Among 11 films with (010) faces, one with an ionisation energy of 6.4 eV (tolerance 0.1 eV) is sought. Each candidate is calculated separately, HSE06 in VASP.

From earlier calculations, the mean nearest-neighbour distance of each candidate is known:

| candidate | crystal structure | film | mean nearest-neighbour distance (Å) |
|---|---|---|---|
| Al4Sb2AsP(010) | Cm | 4.1 Å | 2.41 |
| AlGa2As2P(010) | Imm2 | 17.8 Å | 2.39 |
| Al2BAs3(010) | Imm2 | 22.8 Å | 2.22 |
| NbAlO4(010) | P2_12_12 | 7.4 Å | 1.86 |
| SiGeN2O(010) | Cc | 11.3 Å | 1.68 |
| KTlO(010) | C2/m | 5.4 Å | 2.33 |
| ZnInAgTe3(010) | Cm | 8.9 Å | 2.68 |
| Cu2SiSeS2(010) | Imm2 | 16.5 Å | 2.19 |
| Al4GaAsP4(010) | Cm | 5.8 Å | 2.35 |
| InAlN2(010) | Pna2_1 | 10.0 Å | 1.91 |
| CaAl2O4(010) | P2_1/m | 9.4 Å | 1.93 |

Among films with (010) faces, a larger mean nearest-neighbour distance has mostly gone with a lower ionisation energy in earlier results. The search uses this to pick candidates.

NbAlO4(010) is calculated first and gives 7.5 eV. The result is too high. Moving to a larger mean nearest-neighbour distance, Cu2SiSeS2(010) at 2.19 Å gives 5.3 eV. Drawing a straight line through the last two results gives about 2.02 Å for the mean nearest-neighbour distance. Of those left, CaAl2O4(010) (1.93 Å) is nearest: 6.4 eV. This crystal meets the target within the tolerance. The search stops here.